The target is a band gap of 2.7 eV ± 0.2 eV. Among 12 crystals of three elements, candidates are calculated one by one using PBEsol+D3(BJ) (unnamed code). Prior values of mean atomic mass for every candidate are given in the table below.

| candidate | structure | mean atomic mass (u) |
|---|---|---|
| LiInTe2 | chalcopyrite | 94.24 |
| KMgF3 | cubic perovskite | 24.08 |
| CsPbI3 | cubic perovskite | 144.16 |
| GeNi2O4 | spinel | 36.29 |
| MgO2H2 | P-3m1 | 11.66 |
| Mo3Te6H | P1 | 105.45 |
| CsPbF3 | cubic perovskite | 79.42 |
| MgAl2O4 | spinel | 20.32 |
| KNiF3 | cubic perovskite | 30.96 |
| CuInS2 | chalcopyrite | 60.62 |
| Bi4Ge3O12 | I-43d | 65.57 |
| CdAl2O4 | spinel | 32.91 |

Candidates are ordered using a trend found earlier for crystals of three elements, in which a higher mean atomic mass mostly goes with a smaller band gap.

Starting with CsPbI3, the band gap is 1.0 eV. The value falls short of the target. Mo3Te6H, whose mean atomic mass is lower at 105.45 u, is calculated next. It gives 0.0 eV. The result for Mo3Te6H moved away from the target, contrary to the rule of thumb, indicating that mean atomic mass is not the only factor. With the result too low, we chose CuInS2, whose mean atomic mass of 60.62 u was lower. Its calculation gave 0.1 eV. The last value lies below the target. Moving to a lower mean atomic mass, MgO2H2 (11.66 u) is calculated, and 4.6 eV is obtained. The last two points, taken as linear, give a mean atomic mass of about 32.33 u for the target. The nearest remaining candidate, CdAl2O4 with 32.91 u, gives 2.8 eV. As this result lies within tolerance of the target value, this crystal is the one sought.